# Finding the biaxial strain in the (100) plane at which ZnAlRe2Mo2 (Cm) reaches a target density

Calculations with PET-OMAD-S in UPET are used to determine the biaxial strain in the (100) plane at which the density of ZnAlRe2Mo2 (Cm) equals 12.367 g/cm³, within a tolerance of 0.010 g/cm³. The setup permits calculations at 0, +1.2, +2.4 and +3.6 %, and no other values can be chosen.

At 0 %, the calculation yields 12.527 g/cm³. Because the current value is too high and stretching a crystal usually lowers its density, the setting is moved accordingly. The run at +2.4 % gives 12.361 g/cm³. At +2.4 % the value of 12.361 g/cm³ is close enough to the target, and the search is complete. An interpolation between the runs places the exact value of 12.367 g/cm³ at about +2.31 %.